For CoRh7Ru6 (P3m1), the question is what biaxial strain in the (0001) plane gives a strain normal to the plane of 1.4 %, within 0.1 %. Runs at different settings were calculated in MACE with MACE-MPA-0. Calculations can only be carried out at the following settings: -2, -1, +1 and +2 %.

Starting at +1 %, the calculated value is -0.7 %. Because a crystal that is stretched in a plane usually gets thinner across it, and the value at this point is too low, it makes sense to move to -2 %. This run gave 1.4 %. With this value inside the tolerance, the search is finished.